Matching a chosen density of states near the Fermi level among crystals that contain zirconium: a worked exercise

There are 10 candidates, all of them crystals that contain zirconium. We want one with a density of states near the Fermi level of 0.47 states/eV per atom, accurate to 0.01 states/eV per atom. The calculations use optB86b-vdW, run in VASP 6.6.1. Before these calculations, all structures had been relaxed with PBE+D3(BJ). Each candidate's mean atomic mass is given below. These values are known before the search begins.

| candidate | mean atomic mass (u) |
|---|---|
| ZrHfTaSe6 (Cm) | 102.7 |
| ZrTeSe (P3m1) | 99.3 |
| ZrTiTe2Se2 (Pm) | 92.0 |
| ZrWTe2Se2 (P3m1) | 114.7 |
| ZrSnAs2I2 (P2/m) | 102.3 |
| ZrSe3 (P2_1/m) | 82.0 |
| ZrTiTeSe3 (Pm) | 83.9 |
| ZrTiAs2Br2 (P2/m) | 74.8 |
| Zr3Te5S (P3m1) | 104.9 |
| ZrSnSe2S2 (P2/m) | 72.0 |

Earlier results give us a guide for crystals that contain zirconium. The mean atomic mass and the density of states near the Fermi level mostly rise together in them. So a higher mean atomic mass points to a higher density of states near the Fermi level. A first calculation for ZrTeSe yields a density of states near the Fermi level of 0.26 states/eV per atom. This is too low. So we choose a crystal with a higher mean atomic mass: ZrWTe2Se2, with 114.7 u. It gives 0.47 states/eV per atom. The value matches the target within the tolerance. This crystal is the one sought, found after two runs.